Searching crystals of space group P4/mmm for a wanted volume per atom

This entry follows a search among 12 crystals of space group P4/mmm for a volume per atom of 29.08 Å³, to within 0.70 Å³. Each candidate was calculated in turn with PBE in VASP.

The table below gives the mean atomic mass of each candidate, which is known beforehand.

```
candidate	mean atomic mass (u)
Bi3H2	125.8
MgH	12.7
Zr2SF	58.4
Be4InN	27.5
La3Si2F	82.0
Mg3B	20.9
In5Sb	116.0
MgTi2N3	27.0
NaTmI4	116.6
NbCrCl	60.1
Mg3O	22.2
ZnTlO2	75.4
```

Within crystals of space group P4/mmm, the mean atomic mass and the volume per atom have mostly risen together in earlier results: a higher mean atomic mass, a larger volume per atom. That helps decide where to look. First in line is Be4InN. Its volume per atom is 10.99 Å³. That is too low, so a crystal with a higher mean atomic mass comes next: In5Sb, with a mean atomic mass of 116.0 u. It gives 27.80 Å³. A straight line through the last two results puts the target at a mean atomic mass of about 122.7 u. Of the crystals left, Bi3H2 comes nearest (125.8 u), and it gives 29.34 Å³. That matches the target of 29.08 Å³, and the search ends with this crystal.